# Finding the biaxial strain in the (001) plane at which Sr2HfTiO6 (I4/m) reaches a target minimum direct gap

The task is to find the biaxial strain in the (001) plane at which Sr2HfTiO6 (I4/m) has a minimum direct gap of 2.662 eV, to within 0.010 eV. Calculations with PBEsol, performed in VASP, provide the answer. Runs are available at 0, +1.2, +2.4 and +3.6 % and at no other settings.

The run at 0 % serves as a starting point and gives 2.744 eV. An initial value above the target, obtained at the limit of the range, left settings on only one side to try. Next was +2.4 %: 2.569 eV.

From the last two runs, a linear estimate gives about +1.1 %. The next run is made at +1.2 %, the setting closest to it, with the result 2.666 eV. Since this is within the tolerance, the search is complete.